This section searches 13 films that contain tellurium for an ionisation energy of 5.5 eV, within 0.1 eV. Calculations are done individually with GPAW 26.7.0, using PBE.

Values of mean nearest-neighbour distance for each candidate, from earlier calculations, are listed below.

| candidate | crystal structure | film | mean nearest-neighbour distance (Å) |
|---|---|---|---|
| PbTe(001) | rock salt | 6.6 Å | 3.026 |
| Zn3TeSe2(10-10) | – | 10 Å, Te at the surface | 2.480 |
| TeO3(100) | Pnma | 13.2 Å | 1.906 |
| Ge2SnTe3(010) | Cm | 8.6 Å | 2.867 |
| SnPb2TeS2(11-20) | P3m1 | 6.5 Å | 2.710 |
| PtTe2(10-10) | CdI2 type | 3.5 Å | 2.645 |
| Te5Se(100) | C2 | 11.7 Å | 2.733 |
| Pb5TeS4(010) | C2/m | 6.5 Å | 2.765 |
| ZnTe(110) | zinc blende | 15.3 Å | 2.639 |
| BiSbTe2S(010) | C2/m | 8.4 Å | 2.675 |
| Na2Bi2TeS3(010) | Cm | 6.3 Å | 2.666 |
| Ge4SnTe4S(010) | Cm | 4.2 Å | 2.706 |
| Ba2Te3(110) | I4_1md | 7.0 Å | 3.158 |

Earlier results for films that contain tellurium show that those with a larger mean nearest-neighbour distance mostly have a lower ionisation energy. This guides the choice of candidates.

The search starts with Ba2Te3(110), which gives 4.2 eV. Since the value is below the target, Ge2SnTe3(010) is chosen next for its smaller mean nearest-neighbour distance of 2.867 Å. It yields 4.7 eV. A straight line through the last two results puts the target at a mean nearest-neighbour distance of about 2.401 Å. Of the remaining candidates, Zn3TeSe2(10-10) comes nearest (2.480 Å), and it gives 4.9 eV. Too low. Moving to a smaller mean nearest-neighbour distance, the next run is TeO3(100) (mean nearest-neighbour distance 1.906 Å), with a result of 8.9 eV. The four runs completed do not yield the wanted crystal. Taken together with the search rule, they bound its mean nearest-neighbour distance between 1.906 Å and 2.480 Å. None of the candidates not yet computed has a mean nearest-neighbour distance in that interval, so the search stops here. The closest result was Zn3TeSe2(10-10)'s, at 4.9 eV.